### Locating the pressure at which WMoSe4 (P-3m1) reaches a target effective electron mass

Calculations with LDA in SIESTA 5.4.2 determine at which pressure the effective electron mass of WMoSe4 (P-3m1) comes to 0.46 mₑ within 0.01 mₑ. The available settings are limited to 0, 1.5, 3 and 6 GPa.

We start at 0 GPa and obtain 0.53 mₑ. Since the first run starts from the edge of the range and gives too high a value, the search can only move one way. The run with 1.5 GPa follows and gives 0.49 mₑ. A straight line through the last two runs reaches the target at about 2.6 GPa. The nearest available setting is 3 GPa, which gives 0.46 mₑ. The search therefore ends after three runs, since the result falls within the tolerance.